We have 8 crystals of space group P4/mmm that contain bromine and want one whose band gap is 3.889 eV, plus or minus 0.040 eV. One candidate at a time, we calculate it with PBE in the unnamed code. The table below lists the mean nearest-neighbour distance for every candidate, taken from earlier calculations.

| candidate | mean nearest-neighbour distance (Å) |
|---|---|
| Ag2BrCl | 2.852 |
| CsPbI2Br | 3.356 |
| RbGeIBr2 | 3.052 |
| K2PdBr4 | 2.757 |
| K2SnPbBr6 | 3.182 |
| Cs2ZrBr2F4 | 2.630 |
| RbKBr2 | 3.550 |
| Cs2PdBr4 | 2.845 |

We can lean on what is known for crystals of space group P4/mmm that contain bromine. There, those with a larger mean nearest-neighbour distance have mostly shown a larger band gap, and this guides the choice.

So we try Cs2ZrBr2F4 first, and the band gap is 0.000 eV. We're under the target, so the next candidate should have a larger mean nearest-neighbour distance. RbKBr2 has 3.550 Å, and it comes out at 3.889 eV. So this crystal is the match, and the search ends after two runs.